Control of density in B2PN (P-6m2) by pressure

We determine the pressure at which the density of B2PN (P-6m2) reaches 2.23 g/cm³ to within 0.01 g/cm³, using r2SCAN+D3(BJ) calculations in GPAW 26.7.0. No settings other than 0, 1, 2 and 4 GPa were included in the calculations.

At 0 GPa, the first run returns 2.09 g/cm³. The result to date is too low. It is established that pressure raises the density, so the search continues with 2 GPa, for which a value of 2.23 g/cm³ is obtained. Agreement with 2.23 g/cm³ is thus achieved within the tolerance, concluding the search after two runs.